**Setting biaxial strain in the (0001) plane so that CaMgC2O6 (R-3) has the wanted mean nearest-neighbour distance**

The aim is to find the biaxial strain in the (0001) plane at which CaMgC2O6 (R-3) has a mean nearest-neighbour distance of 1.474 Å, to within 0.001 Å. The runs use PBEsol in GPAW 26.7.0. We can only run the calculations at -3, -2, -1 and 0 %.

We start at 0 % and get 1.478 Å. Because stretching a crystal usually moves its atoms apart and the current value is too high, the next setting to try is −2 %. This yields 1.471 Å. A straight line through the last two runs reaches the target at about −1.1 %. The nearest available setting is −1 %, which gives 1.474 Å. This is within the tolerance, so the search ends here.